Matching a desired bulk modulus within crystals that contain magnesium

Among 11 crystals that contain magnesium, the one with a bulk modulus of 145 GPa, within 5 GPa, was sought. The bulk modulus was calculated for one candidate at a time with SevenNet-0 in SevenNet 0.13.0.

The following table gives the formation energy of the candidates, taken from earlier calculations.

| candidate | structure | formation energy (eV/atom) |
|---|---|---|
| Mg6TeSeS4 | P3m1 | −1.273 |
| MgZn2SeS2 | P3m1 | −0.947 |
| Mg2SnSe3 | P-3m1 | −0.923 |
| MgNb2O6 | Cmmm | −2.599 |
| MgSiO3 | Ibam | −2.813 |
| Mg5SnO6 | C2/m | −2.283 |
| MgZnF4 | Cmmm | −2.892 |
| MgAl2O4 | Imma | −2.969 |
| Mg2Cd2TeSe3 | P3m1 | −0.858 |
| Mg4SiGeSn2N8 | P1 | −0.651 |
| MgHfO3 | R-3 | −3.213 |

For crystals that contain magnesium, earlier results indicate that the bulk modulus is mostly lower where the formation energy is higher. This was taken into account when the candidates were chosen.

The search was begun with Mg6TeSeS4, for which 46 GPa was obtained. This result is too low, so a candidate with a lower formation energy was taken next: MgHfO3, with a formation energy of −3.213 eV/atom. It gave 146 GPa. The result matches the target of 145 GPa, and the search among the crystals was ended.